A crystal with the wanted bulk modulus among crystals that contain gallium

Target: a bulk modulus of 129 GPa, within 4 GPa, for one of 12 crystals that contain gallium. Calculations are done one at a time with PBEsol in VASP 6.6.1.

Each candidate already has a calculated mean nearest-neighbour distance. These are:

| candidate | structure | mean nearest-neighbour distance (Å) |
|---|---|---|
| GaSnTe2 | P4/mmm | 3.03 |
| Al2Ga2SbAs3 | Pmm2 | 2.48 |
| ScGa2InN4 | P-42m | 2.01 |
| Mg3GaC | Pm-3m | 2.37 |
| GaAlSb2 | I-42d | 2.65 |
| GaIn2Sb2P | Imm2 | 2.63 |
| Ga3AsN2 | Imm2 | 2.04 |
| Al3Ga3Sb2As3P | P31m | 2.45 |
| Al2GaBAs4 | Pmm2 | 2.34 |
| NbGaPb2O6 | Amm2 | 2.04 |
| GaAlP2 | P-4m2 | 2.36 |
| TaGaO4 | P2/c | 1.93 |

Among crystals that contain gallium, a larger mean nearest-neighbour distance mostly goes with a lower bulk modulus, according to earlier results. The choice follows this.

Beginning with Al2GaBAs4 gives 82 GPa.

The result lies below the target. The next candidate therefore has a smaller mean nearest-neighbour distance: Ga3AsN2, at 2.04 Å, which gives 127 GPa.

It meets the target of 129 GPa. This is the crystal sought.